CdTe (P6_422): strain along [0001] under uniaxial stress required for a target mean nearest-neighbour distance

The question is at which strain along [0001] under uniaxial stress the mean nearest-neighbour distance of CdTe (P6_422) reaches 2.8423 Å, within 0.0007 Å. Calculations with PBEsol in VASP answer it. No settings other than -2, -1, 0, +1 and +2 % were accessible to the calculations.

Starting at 0 %, the result is 2.8376 Å. It is known that stretching a crystal usually moves its atoms apart. As the current value is too low, the next run uses +1 % and gives 2.8410 Å. The target lies further on, and the run at +2 % yields 2.8446 Å. The target of 2.8423 Å lies between the results for the neighbouring settings +1 % and +2 %, yet neither comes within the tolerance. The closer is +1 %, with 2.8410 Å, and a straight line between the two results reaches the target at about +1.4 %.

The following table gives all runs in the order of their execution.

| strain (%) | mean nearest-neighbour distance (Å) |
|---|---|
| 0 | 2.8376 |
| 1 | 2.8410 |
| 2 | 2.8446 |